### A target volume per atom among crystals of two elements

Among 10 crystals of two elements, we look for one with a volume per atom of 33.34 Å³ ± 1.00 Å³. Candidates are calculated one by one with PBE in the unnamed code.

The mean atomic mass of each candidate is known in advance and given below.

```
candidate         mean atomic mass (u)
H2Se (P6/mmm)                       27
K3Be (P-6m2)                        32
BeTe (wurtzite)                     68
CuO (Cccm)                          40
Zn2O (R-3m)                         49
GeSe5 (P4)                          78
Mn3Cr (Fm-3m)                       54
SiC (wurtzite)                      20
NaSe3 (R-3m)                        65
Te3Se (P6_3/mmc)                   115
```

Earlier calculations on crystals of two elements show mean atomic masses and volumes per atom rising mostly together: a higher mean atomic mass tends to come with a larger volume per atom. The search relies on this.

We begin with K3Be. Its volume per atom comes out as 55.38 Å³.

The last result is above the target, so SiC follows, whose mean atomic mass of 20 u is lower. It yields 10.50 Å³.

A linear estimate from the last two results places the target near a mean atomic mass of 26 u. The closest candidate left is H2Se, at 27 u, which yields 14.51 Å³.

The search is complete without a hit. Its guiding rule, applied to the results, places the mean atomic mass of the wanted crystal between 27 u and 32 u. All untried candidates fall outside this window. The closest value, 14.51 Å³, was found for H2Se.